# Selecting among films that contain cobalt by density of states near the Fermi level

We look among 12 films that contain cobalt for one with a density of states near the Fermi level of 0.900 states/eV per atom, to within 0.020 states/eV per atom. Each candidate is calculated separately with r2SCAN in the unnamed code.

Previous calculations provide the mean nearest-neighbour distance for every candidate:

| candidate | crystal structure | film | mean nearest-neighbour distance (Å) |
|---|---|---|---|
| Co3Ir2(0001) | – | 10 Å, Ir at the surface | 2.452 |
| CoCuSn4(101) | P4/mmm | 3.6 Å | 2.693 |
| Co2PtSi6(001) | Immm | 11.5 Å | 2.289 |
| Co3Ni2Pt(001) | I4_1/amd | 10.5 Å | 2.486 |
| CoPtSi2(010) | Pmc2_1 | 5.9 Å | 2.261 |
| AlCoAg(110) | I4mm | 10.2 Å | 2.457 |
| CoSn2(101) | I4/mcm | 10.2 Å | 2.608 |
| Co2Ir7Ru5Si14(110) | – | 15 Å, Co at the surface | 2.439 |
| Ta8Co(110) | I4/mmm | 20.3 Å | 2.743 |
| GaCoCuAs(010) | Pmn2_1 | 5.8 Å | 2.386 |
| Ti3CoPd2Ge3(010) | Amm2 | 17.2 Å | 2.487 |
| Co2NiSi6(11-20) | P-3m1 | 7.5 Å | 2.288 |

Earlier results for films that contain cobalt show that those with a larger mean nearest-neighbour distance mostly have a higher density of states near the Fermi level. We use this to guide the choice of the next candidate.

1. Run 1: Ti3CoPd2Ge3(010), giving 0.662 states/eV per atom.
2. The result falls short, so we pick CoCuSn4(101), with a larger mean nearest-neighbour distance of 2.693 Å. Its result is 0.618 states/eV per atom.
3. With CoCuSn4(101), the value moved further from the target, which the rule of thumb did not predict. Mean nearest-neighbour distance alone is not enough, so we keep searching. To bring the value up toward the target, we try a larger mean nearest-neighbour distance. Ta8Co(110), at 2.743 Å, gives 0.908 states/eV per atom.

That meets the requirement, and this crystal is the one the search was after. The search took three runs.